Here we search among 12 crystals that contain ruthenium for a Drude plasma energy of 7.8 eV. A result within 0.2 eV counts as a match. We calculate the candidates one after another with r2SCAN in VASP.

The table below lists the volume per atom of each candidate, known from earlier calculations.

```
candidate	structure	volume per atom (Å³)
RuOs	WC type	13.77
TaAl2Ru	I-4m2	15.11
TiTaRu2	P4/mmm	15.09
NbAlRhRu	P4mm	14.54
TiAlRu2	P4/mmm	13.89
TiAl2Ru3	P4/mmm	13.68
TaCuRhRu	P4mm	14.23
RuRe	WC type	14.08
TiCuRuW	P4mm	14.29
LaRu2	P6/mmm	22.78
RuWN	P4/nmm	11.56
Ta2CuRu	P4mm	15.37
```

Earlier calculations on crystals that contain ruthenium show a trend that guides our choice: crystals of this kind with a larger volume per atom mostly have a lower Drude plasma energy.

First we take RuOs, for which the Drude plasma energy is 8.6 eV. Since the value exceeds the target, the next candidate should have a larger volume per atom. The calculation for TaAl2Ru, whose volume per atom is 15.11 Å³, gives 4.3 eV. The last two results define a straight line, and that line meets the target at a volume per atom of about 14.02 Å³. Of the remaining candidates, RuRe, with 14.08 Å³, is the best match. It gives 7.7 eV. Because this result is within the tolerance, this crystal is the one we were looking for.